For SiBPN4 (R3), we are looking for the biaxial strain in the (10-10) plane that gives a mean nearest-neighbour distance of 1.512 Å within 0.002 Å. Each run is a PBEsol calculation in the unnamed plane-wave code. The available settings are 0, +1.5, +3 and +4.5 %, and nothing in between can be run.

We started at 0 % and got 1.498 Å. Our current value is too low, and stretching a crystal usually moves its atoms apart. That tells us which side to search, so the next setting was +1.5 %, giving 1.507 Å.

A linear estimate from the last two runs points to about +2.3 %. The nearest available setting is +3 %, and it gives 1.516 Å. The search ends without a match. The target of 1.512 Å falls between the results for +1.5 % and +3 %, two neighbouring settings, yet both miss the tolerance. +3 % comes closest at 1.516 Å, and interpolating linearly puts the target at roughly +2.3 %.